Calculations with GPAW at the r2SCAN level were carried out candidate by candidate to find which of 15 films that contain aluminium has an ionisation energy of 6.836 eV within 0.090 eV.

Table entries below give the band gap of each candidate as known from earlier calculations.

| candidate | crystal structure | film | band gap (eV) |
|---|---|---|---|
| AlInSbP(11-20) | R3m | 10.8 Å | 1.1 |
| Al2O3(100) | C2/m | 11.6 Å | 5.3 |
| Al2Si2O7(001) | C2/c | 13.2 Å | 5.5 |
| Al3Ga2Sb5(100) | Imm2 | 8.7 Å | 1.0 |
| AlSb(110) | zinc blende | 6.5 Å | 0.3 |
| AlInO3(11-20) | R3c | 10.3 Å | 2.4 |
| Al7Sb2As5(110) | – | 14 Å, Sb at the surface | 0.6 |
| AlGeP(11-20) | P3m1 | 7.8 Å | 0.7 |
| AlSiP3(001) | Pnma | 12.1 Å | 0.7 |
| Al5GaSb6(010) | Cm | 6.6 Å | 0.3 |
| AlP(110) | zinc blende | 7.7 Å | 1.8 |
| Al4As3P(010) | Cm | 9.9 Å | 2.0 |
| Al2InBi2As(010) | Cm | 4.5 Å | 1.5 |
| AlN(10-10) | P6_3/mmc | 17.2 Å | 2.3 |
| Al7As5N2(110) | – | 14 Å, N at the surface | 0.3 |

For films that contain aluminium, earlier results indicate that the ionisation energy is mostly higher where the band gap is larger. We use this to guide the choice. The first candidate is Al2O3(100), with a calculated ionisation energy of 7.227 eV. The value lies above the target, and the next candidate, AlInO3(11-20), has a smaller band gap of 2.4 eV. It yields 6.819 eV. This crystal is therefore the one that was looked for, and the search ends after two runs.